Our question is simple to state: what pressure brings the mean nearest-neighbour distance of Rh3Mo2 (P-3m1) to 2.6571 Å, to within 0.0020 Å? Calculations with CHGNet 0.3.0 in the chgnet package will tell us. Runs are available at 0, 5, 10, 15 and 20 GPa and at no other settings.

Starting at 0 GPa, the calculation returns 2.7062 Å. The value so far is too high. We know that pressure usually brings the atoms closer together, so the next setting to try is 10 GPa. It gives 2.6798 Å. A linear estimate from the last two runs points to about 18.6 GPa. The nearest setting available is 20 GPa, and there the result is 2.6581 Å. That is within the tolerance, and no further runs are needed.